## Screening of crystals that contain strontium for a target formation energy

The aim of this search is to identify, among 11 crystals that contain strontium, one whose formation energy equals −0.632 eV/atom to within 0.100 eV/atom. Each candidate was calculated individually with the unnamed code at the r2SCAN level. The table below gives the volume per atom of each candidate, taken from earlier calculations.

| candidate | volume per atom (Å³) |
|---|---|
| Sr2LaRuO6 (R-3) | 14.78 |
| RbKBa5Sr (Amm2) | 69.23 |
| NaSr (CsCl type) | 46.82 |
| SrCaTi2O6 (Amm2) | 11.78 |
| Sr2AlO4 (I4/mmm) | 12.82 |
| BaSrCd4Sb4 (P2/m) | 31.80 |
| Ba2SrCaAg4Bi4 (C2/m) | 30.91 |
| Sr2GaSbO6 (P4/mmm) | 12.37 |
| BaSrZrTiO6 (P4_2/mmc) | 13.38 |
| SrAl2Ga2 (P-3m1) | 24.02 |
| Sr3PbO4 (Pm-3m) | 17.27 |

For crystals that contain strontium, earlier calculations indicate that the formation energy is mostly higher where the volume per atom is larger. This relation informed the order in which candidates were examined. Starting with SrCaTi2O6, the calculated formation energy is −3.424 eV/atom. Since the result is too low, a candidate with a larger volume per atom was selected, namely NaSr (46.82 Å³), which gives 0.024 eV/atom. This is too high, so a crystal with a smaller volume per atom was chosen next: BaSrCd4Sb4, with a volume per atom of 31.80 Å³. It gives −0.671 eV/atom. This crystal meets the requirement, and no further candidates were examined.